Among 15 crystals of space group Pnma, which one reaches a minimum direct gap of 8.4 eV within 0.2 eV? HSE06@PBE calculations in GPAW test one candidate at a time. Relaxation of the crystal structures was done first, with LDA.

Known values of the mean atomic mass for all candidates:

| candidate | mean atomic mass (u) |
|---|---|
| CaZrO3 | 36 |
| NaNbO3 | 33 |
| BiSeI | 138 |
| CsPbI3 | 144 |
| CsPbCl3 | 89 |
| CsPbBr3 | 116 |
| CaHfO3 | 53 |
| MgSiO3 | 20 |
| HfSnS3 | 79 |
| BiSeBr | 123 |
| BiSeCl | 108 |
| KNO3 | 20 |
| BaCO3 | 39 |
| ZrPbS3 | 79 |
| La2S3 | 75 |

Earlier results for crystals of space group Pnma show that those with a higher mean atomic mass mostly have a smaller minimum direct gap. This guides the choice among the candidates. The calculation for CsPbBr3 comes first and yields 3.7 eV. Too low, so the search moves to a lower mean atomic mass. The choice is MgSiO3, with 20 u, which gives 8.3 eV. Its result meets the target of 8.4 eV within the tolerance, and the search among the crystals ends.